The question is at which share of Ga replaced by In the formation energy of AlGa3S6 (R3) reaches −0.8185 eV/atom, within 0.0030 eV/atom. Calculations with r2SCAN in GPAW 26.7.0 are used to answer it. It should be recorded that runs were possible at 0, 33.3, 66.7 and 100 % and at no other settings.

At 0 %, the result was −0.8073 eV/atom. Because the first run was made at the extreme setting and its result was too high, the search can proceed in one direction only. The run at 33.3 % followed and gave −0.8192 eV/atom. This result falls within the accepted tolerance around the target of −0.8185 eV/atom. No further setting was tested. Interpolating between the runs, exactly −0.8185 eV/atom would be reached at about 31.3 %.